This search determines the share of Ga replaced by In that brings the volume per atom of GaAs (zinc blende) to 28.5 Å³, within 0.3 Å³. Calculations use PET-MAD-S 1.6 and are performed in UPET. Runs are available only at the following settings: 0, 25, 50, 75 and 100 %.

The initial calculation at 50 % yields 25.6 Å³. The value is too low, and the direction of change is not yet known. A second run at 75 % gives 27.0 Å³. The target has not yet been reached in the direction of the last step, so the setting is moved further, to 100 %. Result: 28.4 Å³. At 100 %, with 28.4 Å³, the condition is fulfilled, and the search ends after three runs.